The aim is to find the biaxial strain in the (0001) plane that brings the effective hole mass of MgSiO3 (R3c) to 1.819 mₑ within 0.002 mₑ, using r2SCAN calculations performed in VASP. Before these calculations, all structures were relaxed with PBE. The available runs are restricted to the settings -2.4, -1.2, 0, +1.2 and +2.4 %.

A first calculation at 0 % gives 1.797 mₑ.

The value is too low, but one run alone does not indicate the direction of change, so a second run follows at +2.4 %, giving 1.826 mₑ.

The target lies between the results at 0 % and +2.4 %, so the next run is at +1.2 %, between the two. It gives 1.814 mₑ.

Neither +1.2 % nor +2.4 %, which are neighbours among the available settings, gives a result within the tolerance, although the target of 1.819 mₑ lies between them. The nearest is +1.2 % with 1.814 mₑ. Interpolating linearly, the target would be reached at about +1.7 %.